Using SevenNet-l3i5 in SevenNet, we calculated the density for one candidate at a time in order to find which of 12 crystals of three elements reaches 5.61 g/cm³ within 0.30 g/cm³.

For each candidate the mean atomic mass is already available, and the values are listed below.

\begin{tabular}{lr}
\hline
candidate & mean atomic mass (u) \\
\hline
TiCo4Mo (F-43m) & 63.3 \\
AgSbO3 (R-3c) & 55.5 \\
PdIrSi2 (P2\_1/m) & 88.7 \\
In5AsN4 (Imm2) & 70.5 \\
NbWMo (Fmm2) & 124.2 \\
Nb6AlSn (Pm-3) & 87.9 \\
Si5GeN8 (I-4) & 23.2 \\
ZrNbP (Pnma) & 71.7 \\
HfWN2 (P-3m1) & 97.6 \\
ZrNbC (R3m) & 65.4 \\
AlGa5N6 (Cm) & 38.3 \\
TaVSe5 (I4mm) & 89.5 \\
\hline
\end{tabular}

For crystals of three elements, previous calculations indicate that those with a higher mean atomic mass mostly also have a higher density, and the next candidate was chosen on this basis.

1. We began with HfWN2, for which the density was calculated to be 14.36 g/cm³.
2. With the result above the target, the search moved to Si5GeN8, whose mean atomic mass is lower at 23.2 u, and obtained 3.84 g/cm³.
3. A linear estimate based on the two latest results puts the target near a mean atomic mass of 35.7 u. The nearest remaining candidate is AlGa5N6, with 38.3 u, which yielded 5.50 g/cm³.

This crystal thus satisfies the target of 5.61 g/cm³ and concludes the search.